Calculations with PBE in VASP 6.6.1 are used to find the share of In replaced by Al at which GaIn3AsP3 (Cm) has a mean nearest-neighbour distance of 2.436 Å, to within 0.008 Å. Calculations are available for 0, 33.3, 66.7 and 100 % only.

Starting at 0 %, a value of 2.504 Å is obtained.

A value that is too high was obtained in the first run, which used the extreme setting. Only one side is therefore left, and 33.3 % is run next, giving 2.452 Å.

The direction was correct, though the target was not yet reached. At 100 %, further along, 2.392 Å is obtained.

The target is estimated at about 51 % by a straight line through the last two points. A run at 66.7 %, the nearest available setting, gives 2.413 Å.

Neither 33.3 % nor 66.7 %, adjacent among the available settings, gives a result within the tolerance, although the target of 2.436 Å lies between them. The closest result, 2.452 Å, is obtained for 33.3 %. The target would be reached at about 47 % on a linear estimate.